### Crystals of space group Pm with a given minimum direct gap

The search seeks, among 14 crystals of space group Pm, one with a minimum direct gap of 0.77 eV to within 0.05 eV, calculating each candidate in turn with r2SCAN+rVV10 in VASP.

From earlier calculations, the candidates have the following volumes per atom.

```
candidate     volume per atom (Å³)
Mg2ZnGe3O6                  12.929
ZrHf3Te2Se6                 27.014
Sn8Te3Se4S                  28.970
Ge2Sb4Te7Se                 30.651
GeBiSbTe4                   32.063
Al2In2AsP3                  23.409
Pb4TeSe2S                   30.206
HfPtSe2S2                   21.963
Ga4Tl4Se7S                  27.090
Mg2ZnSn3O6                  15.439
W4Te7Se                     25.230
Ge3SnTeSe3                  25.939
Pb4Bi4Te5Se5                31.768
Bi3SbTe4Se2                 32.646
```

Candidates are selected according to a trend among crystals of space group Pm: earlier results show that a larger volume per atom mostly goes with a smaller minimum direct gap.

Mg2ZnGe3O6 is taken first and gives 1.96 eV. To lower the result, ZrHf3Te2Se6, with a larger volume per atom of 27.014 Å³, is calculated next: 0.26 eV. From the last two results, a linear estimate gives a volume per atom of about 22.788 Å³. The closest candidate left is Al2In2AsP3 (23.409 Å³), which gives 1.37 eV. A straight line through the last two results puts the target at a volume per atom of about 25.358 Å³. Of those left, W4Te7Se comes nearest (25.230 Å³) and gives 0.94 eV. The last two results, joined by a straight line, point to a volume per atom near 25.950 Å³. Among those left, Ge3SnTeSe3 at 25.939 Å³ is closest, and it gives 0.80 eV. This crystal is therefore the one sought, and the search ends.